The question is at which biaxial strain in its plane the film height of TiTe2 (single layer) reaches 3.50 Å, within 0.01 Å. Calculations with PBE in SIESTA answer it. Calculations are available only at 0, +1.2, +2.4 and +3.6 %.

We begin with a run at +3.6 %. This gives 3.38 Å.
The first run was made at a setting at one end of the range, and its value was too low, so only settings on one side remain. The next run therefore uses +2.4 %, which gives 3.42 Å.
Drawing a straight line through the last two results gives about 0.0 % for the target. The nearest setting available is 0 %. It yields 3.50 Å.
This is within the tolerance of the target. The search stops here.